## Searching crystals of space group P6_3/mmc for a chosen formation energy

One by one, 10 crystals of space group P6_3/mmc are calculated with r2SCAN in the unnamed code, with the goal of finding a formation energy of -0.4362 eV/atom within 0.1000 eV/atom. As a starting point, the following table gives the mean nearest-neighbour distance of each candidate, taken from earlier calculations.

```
candidate	mean nearest-neighbour distance (Å)
ZrNb2C	2.43
Hf4SiC3	2.34
Mg2SiPb	2.94
MgO	2.01
YCuO2	1.93
Fe3Ge	2.52
LiLaO2	1.95
ThHg2	2.99
YAuO2	2.08
YAgO2	2.11
```

Earlier results give a useful pointer here: among crystals of space group P6_3/mmc, those with a larger mean nearest-neighbour distance tend, in most cases, to have a higher formation energy as well. Starting with LiLaO2, we obtain a formation energy of -2.9255 eV/atom. Since the value is too low, we move to a crystal with a larger mean nearest-neighbour distance, namely Mg2SiPb at 2.94 Å. Its result is 0.4205 eV/atom. As the value is too high, the next candidate should have a smaller mean nearest-neighbour distance. For Fe3Ge, with 2.52 Å, the calculation gives -0.0396 eV/atom. A straight line through the last two results puts the target at a mean nearest-neighbour distance of about 2.16 Å. Among the remaining candidates, YAgO2 comes nearest, at 2.11 Å, and it gives -2.4913 eV/atom. A linear estimate from the last two results suggests a mean nearest-neighbour distance near 2.45 Å. The closest remaining candidate is ZrNb2C, with 2.43 Å, which yields -0.3665 eV/atom. This crystal is therefore the one being looked for, and the search stops.